Among 9 films with (0001) faces that contain antimony, we seek one whose work function is 3.8 eV, within 0.1 eV. Calculations with PBEsol in GPAW check the candidates one at a time.

Past calculations have worked out the mean nearest-neighbour distance for each of these crystals. The table below collects them.

\begin{tabular}{lrrr}
\hline
candidate & crystal structure & film & mean nearest-neighbour distance (Å) \\
\hline
GeSb3(0001) & – & 15 Å, Ge at the surface & 2.8420 \\
SnSb(0001) & – & 7 Å, Sn at the surface & 2.8645 \\
SbAs(0001) & – & 7 Å, As at the surface & 2.8018 \\
In2Ag2Sb(0001) & – & 12 Å, Sb at the surface & 2.8207 \\
BiSb3(0001) & – & 15 Å, Bi at the surface & 2.9408 \\
Sb2As(0001) & – & 11 Å, As at the surface & 2.8424 \\
SnSb2(0001) & – & 11 Å, Sn at the surface & 2.9115 \\
Sb(0001) & R-3m & 18.4 Å & 2.9154 \\
Sb3As(0001) & – & 15 Å, As at the surface & 2.8569 \\
\hline
\end{tabular}

Earlier results give a useful hint, at least for films with (0001) faces that contain antimony. The mean nearest-neighbour distances and work functions mostly move in opposite directions. So a candidate with a larger mean nearest-neighbour distance likely has a smaller work function.

The first candidate is Sb2As(0001). Its work function comes out at 5.0 eV. Too high. BiSb3(0001) has a larger mean nearest-neighbour distance, namely 2.9408 Å, so it comes next. It gives 3.8 eV. That is close enough to 3.8 eV. The search among the crystals ends here.